The basal-plane thermal expansion coefficient at 300 K of crystals of space group R3m and the search for a target value

Among 12 crystals of space group R3m, one with a basal-plane thermal expansion coefficient at 300 K of 2.9 ×10⁻⁶/K (tolerance 0.2 ×10⁻⁶/K) is sought. Each candidate is calculated in turn with PBEsol in VASP 6.6.1. Earlier calculations give the Debye temperature of each candidate:

```
candidate	elastic Debye temperature (K)
Si7Ge	567.6
InBP2	397.5
ZnBeTeSe	300.4
AlBAs2	467.1
AlBAsN	702.1
Al3GaAs3P	391.6
Zn2TeSe	244.1
InBAs2	296.8
Al3BAs4	402.1
GaBP2	607.9
RbIO3	244.9
GaBAs2	437.4
```

Earlier results for crystals of space group R3m show that those with a higher Debye temperature mostly have a smaller basal-plane thermal expansion coefficient at 300 K. This guides the choice. For Al3BAs4, tried first, the basal-plane thermal expansion coefficient at 300 K comes out at 6.3 ×10⁻⁶/K. The result is too high. AlBAs2, with the higher Debye temperature of 467.1 K, follows and gives 6.2 ×10⁻⁶/K. Above the target, so a higher Debye temperature is needed: Si7Ge, at 567.6 K, gives 2.9 ×10⁻⁶/K. This matches 2.9 ×10⁻⁶/K within the tolerance, so this crystal is the one looked for.